At which share of Cd replaced by Mg does the density of Cd6Te3Se2S (Cm) come to 5.41 g/cm³, to within 0.10 g/cm³? This question is addressed through PBE calculations carried out in VASP. It should be noted that results can be obtained only at 0, 16.7, 66.7, 83.3 and 100 %.

The initial run was made at 16.7 % and produced 5.03 g/cm³.

As the value is too low and the direction of the dependence is not yet known, a second run followed at 0 %, with the result 5.35 g/cm³. The result is within the tolerance, so no further runs are required.